# Search over pressure for a specified lattice parameter c of NaScHf2O6 (Pmm2)

This memo sets out a search for the pressure giving NaScHf2O6 (Pmm2) a lattice parameter c of 4.101 Å within 0.002 Å, using PBEsol calculations in GPAW 26.7.0. The settings that can be calculated are 0, 1.5, 3 and 4.5 GPa. Values in between cannot be run.

At 0 GPa the result is 4.140 Å. It is known that pressure usually shortens the lattice parameters. As the present value is too high, the next run uses 1.5 GPa, which returns 4.127 Å.

A straight line through the last two runs reaches the target at about 4.5 GPa. The nearest available setting is 4.5 GPa, which gives 4.102 Å. That is close enough to the target, and the search stops at this point.